A search was made for the biaxial strain in the (001) plane at which the density of AlCoCuAg (I-4m2) equals 7.804 g/cm³ to within 0.006 g/cm³, using PET-OMat-S as implemented in UPET. Only the settings -2, -1, 0, +1 and +2 % can be examined, as the runs are restricted to these values.

The value obtained at 0 %, the starting point, is 7.881 g/cm³. Because stretching a crystal usually lowers its density, a result that is too high points to the side of the range where +1 % lies, and the run at that setting gave 7.820 g/cm³.

The last step went in the right direction but not far enough, so the next calculation is made further on, at +2 %. It gives 7.806 g/cm³. This is close enough to the target of 7.804 g/cm³, and the search ended after three runs.